### Which biaxial strain in the (001) plane gives Mg2ZnCdO4 (P4/mmm) the strain normal to the plane we want?

Using PBEsol in CP2K 2026.2, I look for the biaxial strain in the (001) plane at which the strain normal to the plane of Mg2ZnCdO4 (P4/mmm) equals −1.14 %, within 0.30 %. Keep in mind that the calculations cover just -3, -1.5, +1.5 and +3 %. Values in between were not computed.

I start at +3 % and get −2.32 %.

The value so far is too low. Since a crystal that is stretched in a plane usually gets thinner across it, I know which side to search on, and I try −1.5 % next. It gives 1.30 %.

A straight line through the last two runs reaches the target at about +1.5 %. The nearest setting available is +1.5 %, and it gives −1.21 %.

That is close enough to −1.14 %, and the search ends.